The question here: at what pressure does the lattice parameter a of GaInAsP (P3m1) reach 4.0202 Å, within 0.0040 Å? We answer it with GFN1-xTB calculations in tblite. Only the settings 0, 1, 2, 3 and 4 GPa can actually be computed here.

A first run at 0 GPa comes out at 4.0661 Å. We are too high at the moment. Recall that pressure usually shortens the lattice parameters. Following that, we try 2 GPa next, which gives 4.0227 Å. That meets the target, so we stop after two runs.